Here is how I looked for the thickness of a film with (10-11) faces that brings the surface energy of CrB2 (P6/mmm) to 1.55 J/m², within 0.03 J/m². All runs used PBEsol in VASP. For the setting itself, the options are limited to 3.9, 5.8, 7.7 and 9.6 Å.

Starting at 3.9 Å, the calculation gave 2.09 J/m². After the first result came back too high at an end of the range, the search could only go one way. 5.8 Å was next in line and returned 1.72 J/m². Since the last step moved toward the target without reaching it, I continued to 7.7 Å and got 1.57 J/m². Since that falls inside the tolerance, no further runs were needed. In total it took three runs.